Selecting one of the crystals that contain niobium by its longitudinal speed of sound

Target: a longitudinal speed of sound of 4.3 km/s ± 0.2 km/s. Candidates: 16 crystals that contain niobium. Method: PET-MAD-S 1.6, UPET, one candidate per run. Values of mean nearest-neighbour distance from earlier calculations are given for all candidates in the table below.

| candidate | structure | mean nearest-neighbour distance (Å) |
|---|---|---|
| TaNbW2S5O3 | Cm | 2.1656 |
| TaNb3Bi2As2 | Cm | 2.6758 |
| NbW | CsCl type | 2.8075 |
| ZrHf3Nb2N6 | P3m1 | 2.2281 |
| NbS | NiAs type | 2.5298 |
| NbAlRu | Amm2 | 2.6317 |
| NbVB4 | Immm | 1.9582 |
| NbWMoSi6 | Fmm2 | 2.6082 |
| Nb2V2CN3 | Cmmm | 2.1103 |
| Nb6AlPb | Pm-3 | 2.6389 |
| NbMo3N4 | P-3m1 | 2.1825 |
| Ta2Nb2CN3 | Cmmm | 2.1606 |
| Nb4CN3 | Pmm2 | 2.1987 |
| Nb4Cu3 | P6/mmm | 2.5791 |
| NbSi3C4 | R3m | 1.9139 |
| TaNb3N4 | Imm2 | 2.2008 |

The choice is guided by earlier results for crystals that contain niobium: in most of them, a larger mean nearest-neighbour distance is accompanied by a lower longitudinal speed of sound.

TaNb3N4 is calculated first, giving a longitudinal speed of sound of 7.5 km/s. Since the value lies above the target, NbW is chosen for its larger mean nearest-neighbour distance of 2.8075 Å. Its result is 4.2 km/s. This is the crystal that was sought, and the search ends.